**Finding among crystals of space group P1 a crystal with a given minimum direct gap**

Which of 11 crystals of space group P1 has a minimum direct gap of 3.190 eV, within 0.090 eV? The minimum direct gap is calculated for one candidate at a time with PBE+D3(BJ) in GPAW.

The table below lists the mean nearest-neighbour distance of each candidate, taken from earlier calculations.

```
candidate   mean nearest-neighbour distance (Å)
Mo3Se2S4                                  2.426
HfTiBr5Cl3                                2.417
Zr2Br3Cl5                                 2.440
YTaBr7Cl                                  2.536
YTaIBr7                                   2.577
As5P3O12                                  1.721
SnSeS                                     2.624
Bi3As5O12                                 1.855
YTaBr7F                                   2.425
SeS                                       2.208
Sb3As5O12                                 1.845
```

Previous results for crystals of space group P1 point to a common trend, in which candidates with a larger mean nearest-neighbour distance mostly have a smaller minimum direct gap. This trend is used to pick the next candidate. The first calculation is for HfTiBr5Cl3. Its minimum direct gap comes out as 1.789 eV. To bring the value up, the next candidate should have a smaller mean nearest-neighbour distance. The choice is Bi3As5O12, at 1.855 Å, which gives 2.804 eV. Because the value is too low, the search turns to As5P3O12, which has a smaller mean nearest-neighbour distance (1.721 Å). The calculation gives 3.229 eV. This value matches 3.190 eV within the tolerance, so this crystal is the one that was looked for.